Calculations with WC in SIESTA 5.4.2 were used to find at which biaxial strain in the (001) plane the maximum zone-centre phonon frequency without LO shift of ZrRu (CsCl type) came to 183.21 cm⁻¹, within 1.00 cm⁻¹. The settings open to the runs were limited to -3, -1.5, 0 and +1.5 %.

A first run was made at 0 %, giving 188.86 cm⁻¹.

The value exceeded the target, and one run alone gave no direction. A run at −3 % followed and gave 204.57 cm⁻¹.

A linear estimate from the last two runs put the target at about +1.1 %, so the next run was at +1.5 %, the closest setting available. It gave 183.09 cm⁻¹.

This met the target within the tolerance. In all, three runs were made.